The mean nearest-neighbour distance of BeO (P4_2/mnm) should come to 1.6639 Å (tolerance 0.0020 Å). The biaxial strain in the (110) plane is varied, and each setting is calculated with r2SCAN in the unnamed plane-wave code. The available settings are 0, +1.5, +3 and +4.5 %, and no others can be run.

Starting at 0 %, the calculation gives 1.6144 Å. Current value too low. As stretching a crystal usually moves its atoms apart, +3 % is the setting to try now. It gives 1.6465 Å. Straight-line estimate: +4.6 %. The run at +4.5 %, nearest to it, yields 1.6632 Å. That is within the tolerance of the target, so the search stops here.